Which of 9 crystals of space group P4/mmm has a net spin moment per atom of 0.5 μB? A deviation of up to 0.1 μB is accepted. The net spin moment per atom is computed with PBEsol in VASP, for one crystal after another. Structure relaxation was done in a separate step with PBE. The following table lists the density of states near the Fermi level of each candidate. These values come from earlier calculations.

| candidate | DOS within 0.2 eV of the Fermi level (states/eV per atom) |
|---|---|
| BaHfFe2O6 | 0.59 |
| Fe2Ni5Pt3 | 1.16 |
| BaTi3O6 | 0.43 |
| Fe2Co3Ni5 | 1.40 |
| La2TiFeO6 | 0.32 |
| RuSnPb2O6 | 0.37 |
| Al2CoCu | 0.42 |
| KLaCr2O6 | 0.52 |
| LaV2AgO6 | 0.33 |

In earlier results for crystals of space group P4/mmm, the density of states near the Fermi level and the net spin moment per atom mostly rise together. Candidates with a higher density of states near the Fermi level are therefore expected to have a larger net spin moment per atom. This guides the choice.

Candidate one is BaTi3O6. It yields 0.2 μB. Since the value is too low, the next crystal needs a higher density of states near the Fermi level. BaHfFe2O6 has a density of states near the Fermi level of 0.59 states/eV per atom. Its calculated value is 0.5 μB. This is the crystal the search was looking for. It was found after two runs.